Search over pressure for a target density of InSiPb (P6_3/mmc)

This search looks for the pressure at which InSiPb (P6_3/mmc) reaches a density of 8.248 g/cm³, within 0.010 g/cm³. I ran the calculations with PBEsol in the unnamed plane-wave code. Only the settings 0, 0.5, 1 and 1.5 GPa are open to me for calculations.

I began with a run at 1 GPa, which gave 8.278 g/cm³.

The value so far is too high. Since pressure raises the density, I moved to 0.5 GPa, which gave 8.208 g/cm³.

I found no setting that gives 8.248 g/cm³ within the tolerance. The settings 0.5 GPa and 1 GPa are adjacent, and their results lie on either side of the target without reaching it. Of the two, 1 GPa comes closest with 8.278 g/cm³. Interpolating linearly, the target would be reached at about 0.79 GPa.